## The band gap of crystals that contain fluorine and the choice of a crystal

Here the search runs over 10 crystals that contain fluorine. The aim is a band gap of 4.28 eV, within 0.20 eV, and each candidate is calculated separately with r2SCANh in VASP. A word on the structures: they were relaxed with PBEsol before the calculations reported here. The mean atomic mass is already known for all candidates. It is listed in the following table.

| candidate | structure | mean atomic mass (u) |
|---|---|---|
| CoF2 | rutile | 32 |
| BaMnAsF | P4/nmm | 72 |
| FeF3 | R-3c | 28 |
| NaSbF6 | Fm-3m | 32 |
| MnF2 | rutile | 31 |
| AgHF2 | R-3m | 37 |
| MgF2 | rutile | 21 |
| LiHF2 | R-3m | 11 |
| KAlAgF5 | Pmmm | 34 |
| CaF2 | fluorite | 26 |

Among crystals that contain fluorine, a higher mean atomic mass has mostly gone together with a smaller band gap in earlier results, and the search makes use of this.

The first candidate is CoF2, whose band gap comes out as 3.69 eV.

This is too low, so the next candidate should have a lower mean atomic mass: FeF3, with a mean atomic mass of 28 u. It gives 4.43 eV.

Since the result is within the tolerance, the search has found its crystal.